Which of 12 point defects in crystals that contain tin has a substitution energy of 3.07 eV, within 0.10 eV? To find out, the substitution energy was calculated for one candidate after another with MACE-MPA-0 in MACE. The table below lists the change in volume per atom of each candidate, taken from earlier calculations.

```
candidate	crystal structure	defect	change in volume (%)
AgSn2	fluorite	Al-doped, cell of 24 atoms	-1.74
Cu5Au3Sn8	P2/m	In-doped, cell of 32 atoms	-0.16
CuSn	NiAs type	Au-doped, cell of 32 atoms	1.56
Sn4TeS7	R3m	In-doped, cell of 24 atoms	-0.09
Ba2ZrSnO6	Fm-3m	Cl-doped, cell of 40 atoms	3.07
Sn2SeS3	Imm2	P-doped, cell of 24 atoms	0.93
CdSnO3	R32	Al-doped, cell of 30 atoms	-3.16
SnP	P-3m1	Bi-doped, cell of 36 atoms	0.92
In2AuSn2	C222	Li-doped, cell of 30 atoms	-0.32
InNi3Sn2	P6/mmm	Ga-doped, cell of 36 atoms	-0.80
Si4SnC5	P3m1	Sb-doped, cell of 40 atoms	2.46
Sr2SnO4	Cmce	Bi-doped, cell of 28 atoms	3.66
```

For point defects in crystals that contain tin, earlier results suggest that a larger change in volume per atom usually goes with a higher substitution energy. This trend helped to decide which candidate to try next.

I began with Li-doped In2AuSn2, which gives 0.31 eV.

The value is below the target, so the next candidate has a larger change in volume per atom. This is Sb-doped Si4SnC5 (2.46 %), which gives 3.13 eV.

This is close enough to 3.07 eV to meet the tolerance, so this crystal is the one that was wanted.